Searching crystals of space group I4mm for a target mean nearest-neighbour distance

Using PBEsol in SIESTA, we calculate the mean nearest-neighbour distance of 8 crystals of space group I4mm one after another until one reaches 1.9100 Å within 0.0300 Å.

The table collects the mean atomic mass of the candidates, which we know before starting.

```
candidate   mean atomic mass (u)
NbW2Si3Ge3                    85
ReWMo2O12                     47
TaSbSe5                      100
TaSbO5                        55
TaSbS5                        66
AlIn6As2P5                    73
LuMgScO4                      44
WSiO5                         42
```

The choice follows a trend from earlier results for crystals of space group I4mm: those with a higher mean atomic mass mostly show a larger mean nearest-neighbour distance.

We start with TaSbS5, whose mean nearest-neighbour distance comes out at 2.3561 Å. The value exceeds the target, and we choose WSiO5, whose mean atomic mass is lower at 42 u. It gives 1.7246 Å. The straight line through the last two results meets the target at a mean atomic mass of about 49 u, so ReWMo2O12, with 47 u, comes next. It gives 1.8247 Å. A linear estimate from the last two points suggests a mean atomic mass near 51 u. The closest remaining candidate is TaSbO5, at 55 u, giving 1.8980 Å. This crystal is the one sought, and the search ends.